# A search among single layers for a given effective hole mass

This search goes through 12 single layers to find one with an effective hole mass of 0.351 mₑ within 0.070 mₑ. The calculations use PBEsol in GPAW 26.7.0, one crystal at a time.

For each candidate, the band gap is already known from previous calculations. The values are:

| candidate | band gap (eV) |
|---|---|
| Sb2AsPS8 | 0.7 |
| Ga8TeSe5S2 | 1.8 |
| Mg2Br3F | 2.3 |
| Zr3HfSe6S2 | 0.4 |
| In2S3 | 1.7 |
| HgBiSe2S | 0.7 |
| GeSnS4 | 0.9 |
| Ge4SeS7 | 0.4 |
| InF | 1.8 |
| HgSbSe2S | 0.8 |
| ZnCdF4 | 4.0 |
| NbAgCl6 | 1.3 |

The choice of candidates is guided by earlier results for single layers, in which a larger band gap mostly came with a larger effective hole mass. For InF, the first crystal calculated, the result is 0.719 mₑ. That is above the target, so we choose In2S3, whose band gap of 1.7 eV is smaller. It gives 0.515 mₑ. To bring the value down, we go to a smaller band gap. The candidate NbAgCl6, at 1.3 eV, gives 1.499 mₑ. Contrary to the rule of thumb, NbAgCl6 lies further from the target than before. So the band gap does not decide alone, and we go on. To bring the value down, we go to a smaller band gap. The candidate Ge4SeS7, at 0.4 eV, gives 0.346 mₑ. This crystal therefore meets the requirement, which completes the search.